**Tuning the volume per atom of In4BiSbP2 (Pmm2) by strain along [100] under uniaxial stress**

At which strain along [100] under uniaxial stress does the volume per atom of In4BiSbP2 (Pmm2) reach 29.94 Å³, within 0.01 Å³? PBEsol+D3(BJ) calculations in SIESTA answer this. The answer is limited to the computed settings, which are -1.5, -1, -0.5 and 0 %.

The first run, at -1 %, gives 29.88 Å³. The last result is too low. As stretching a crystal usually gives it more volume, the next candidate is -0.5 %, whose run gives 29.94 Å³. This is within the tolerance of the target, and the search ends after two runs.